**Finding the biaxial strain in the (110) plane that gives NaMnBi (P4/nmm) a set in-plane stress**

Find, with r2SCAN in GPAW, the biaxial strain in the (110) plane that gives NaMnBi (P4/nmm) an in-plane stress of -0.86 GPa within 0.08 GPa. Runs can be made at -1.5, -0.75, +0.75 and +1.5 % only.

At -0.75 %: -0.42 GPa.

The current value is too high. As more stretching needs more tensile stress, -1.5 % is the setting to try next. It gives -0.87 GPa.

The target of -0.86 GPa is met within the tolerance, and the search stops here.